## Picking a crystal by its density of states near the Fermi level among crystals that contain zirconium

Which of these 8 crystals that contain zirconium has a density of states near the Fermi level of 0.83 states/eV per atom, within 0.02 states/eV per atom? We'll check them one by one, using LDA+SOC in GPAW. Structures first, then these numbers. The structures were relaxed with PBE. The table lists the mean atomic mass for each candidate. We have those numbers already.

```
candidate  structure  mean atomic mass (u)
Lu2Zr3Al3       Amm2                 88.07
ZrRu3C         Pm-3m                 81.29
Zr2TaNbN4      P-6m2                 64.04
ZrHfMo4        F-43m                108.92
Y2Zr3Al3        Amm2                 66.55
ZrC        rock salt                 51.62
Zr2CuOs       P4/mmm                109.06
ZrN        rock salt                 52.62
```

Earlier results for crystals that contain zirconium show a pattern. Those with a higher mean atomic mass mostly have a higher density of states near the Fermi level. We use that to pick the next candidate.

The first run is ZrRu3C, and it gives 0.32 states/eV per atom. That's below the target. We go for a higher mean atomic mass: Zr2CuOs, with 109.06 u. Result: 0.82 states/eV per atom. That is within the tolerance of the target. So we have found it, after two runs.